Crystals that contain hafnium selected by their Debye temperature

We ask which of 10 crystals that contain hafnium has a Debye temperature of 505.8 K, within 9.0 K. The Debye temperature is calculated with PBEsol in the unnamed code, one candidate at a time. As a starting point, the following table gives the volume per atom of each candidate, taken from earlier calculations.

| candidate | structure | volume per atom (Å³) |
|---|---|---|
| Zr2HfSi3N8 | Pm | 13.06 |
| ZrHfNb2N4 | P3m1 | 10.99 |
| ZrHfC | R3m | 16.34 |
| HfMo2SiC4 | P3m1 | 12.72 |
| ZrHfTi2Si8 | Amm2 | 15.01 |
| ZrHf2TiN4 | P4mm | 11.07 |
| Hf2Nb2C3 | I4/mmm | 13.07 |
| ZrHfGe2O8 | C2/m | 11.30 |
| MgHf2ZnO6 | R3 | 11.44 |
| ZrHfGe2O8 | I-4 | 10.34 |

Earlier results for crystals that contain hafnium show that those with a larger volume per atom mostly have a lower Debye temperature. This trend guides the choice among the candidates. For ZrHfC, the first candidate, the calculated Debye temperature is 367.6 K. This is too low, so a crystal with a smaller volume per atom is chosen next: Hf2Nb2C3, with a volume per atom of 13.07 Å³. It gives 505.9 K. The search thus ends with this crystal, which matches the target of 505.8 K within the tolerance. In total it took two runs.